To find which of 8 crystals that contain copper came to a transverse speed of sound of 2.51 km/s, within 0.01 km/s, candidates were calculated singly in LAMMPS 22 Jul 2025 with MEAM. The following table gives the known mean atomic mass of each candidate.

\begin{tabular}{lrr}
\hline
candidate & structure & mean atomic mass (u) \\
\hline
Co2Cu & CdI2 type & 60.5 \\
NiCu6 & C2/m & 62.9 \\
NiCu4 & R-3m & 62.6 \\
CoCu & P-3m1 & 61.2 \\
CoCu & NiAs type & 61.2 \\
CoCu & WC type & 61.2 \\
CoCu & Pmm2 & 61.2 \\
CoCu & Amm2 & 61.2 \\
\hline
\end{tabular}

For crystals that contain copper, earlier results indicated that the transverse speed of sound was mostly lower where the mean atomic mass was higher. This rule guided the search.

For the first candidate, CoCu (P-3m1), the result was 2.72 km/s. The result was too high, so a crystal with a higher mean atomic mass was taken next: NiCu6, whose mean atomic mass is 62.9 u. It gave 2.52 km/s. The search ended here, since this was the crystal that had been sought.